Finding the wanted mean nearest-neighbour distance among crystals that contain carbon

Which of 13 crystals that contain carbon has a mean nearest-neighbour distance of 2.15 Å, within 0.02 Å? We calculate the mean nearest-neighbour distance for one candidate at a time with PET-OMAD-S in UPET 0.3.1.

Below, the candidates are listed with their known mean atomic mass.

\begin{tabular}{lr}
\hline
candidate & mean atomic mass (u) \\
\hline
ZrSi2Ge2C (P3m1) & 51 \\
NbC (zinc blende) & 52 \\
ZrTaC2 (P4/nmm) & 74 \\
VTlC2 (R3m) & 70 \\
MgC2 (P4\_2/mnm) & 16 \\
Hf3CN2 (Immm) & 96 \\
ZrSi5C6 (P3m1) & 25 \\
ZrSiGeC (P3m1) & 51 \\
Hf2TaVC2 (Cm) & 102 \\
HfW3C2 (P6\_3/mmc) & 126 \\
MoSiC2 (P-4m2) & 37 \\
GeC (Cm) & 42 \\
VSi3C4 (P3m1) & 23 \\
\hline
\end{tabular}

Earlier results for crystals that contain carbon suggest a rule. Those with a higher mean atomic mass mostly show a larger mean nearest-neighbour distance, and this steers the choice. The search begins with GeC, which gives 1.84 Å. Since the value is below the target, the next choice is Hf2TaVC2, whose mean atomic mass is higher at 102 u. The result is 2.14 Å. This crystal meets the target of 2.15 Å, and the search stops here.